To identify which of 13 crystals of space group P3m1 has a minimum optical phonon frequency of 30 cm⁻¹ within 2 cm⁻¹, we compute the minimum optical phonon frequency of individual candidates sequentially with PET-OMAD-S in UPET 0.3.1. For each candidate, the bulk modulus has been determined in earlier calculations. These values are collected below.

\begin{tabular}{lr}
\hline
candidate & bulk modulus (GPa) \\
\hline
GaB2Sb3 & 77.45 \\
Cu2AgIr & 183.36 \\
HgGeAsN & 70.06 \\
AlGa2P3 & 79.74 \\
AlInSbAs & 51.64 \\
Cd2HgTeS2 & 51.13 \\
Ga5InAs5N & 67.87 \\
NbGaC2 & 155.01 \\
Al3Ga5As5P3 & 69.20 \\
Mg3Zn3Se5S & 53.69 \\
PdPtPbSb & 110.05 \\
Al3Cu3Ir2 & 148.95 \\
Hg3Te2S & 43.79 \\
\hline
\end{tabular}

As earlier results for crystals of space group P3m1 show, candidates whose bulk modulus is higher usually have a minimum optical phonon frequency that is higher as well. The search is steered by this trend.

The first candidate is NbGaC2, with a calculated minimum optical phonon frequency of 47 cm⁻¹. With the result too high, PdPtPbSb is selected for its lower bulk modulus (110.05 GPa). Its calculated value is 80 cm⁻¹. Contrary to the rule of thumb, PdPtPbSb moved the result away from the target. Evidently the bulk modulus does not account for everything, and the search goes on. With the result too high, Hg3Te2S is selected for its lower bulk modulus (43.79 GPa). Its calculated value is 13 cm⁻¹. The linear estimate based on the preceding two results gives a bulk modulus of roughly 60.60 GPa. We therefore calculate Mg3Zn3Se5S (53.69 GPa), the closest remaining candidate, and obtain 26 cm⁻¹. The result being too low, the search proceeds to Al3Ga5As5P3, whose bulk modulus of 69.20 GPa is higher. It returns 30 cm⁻¹. With this result, the desired crystal has been found after five runs in total.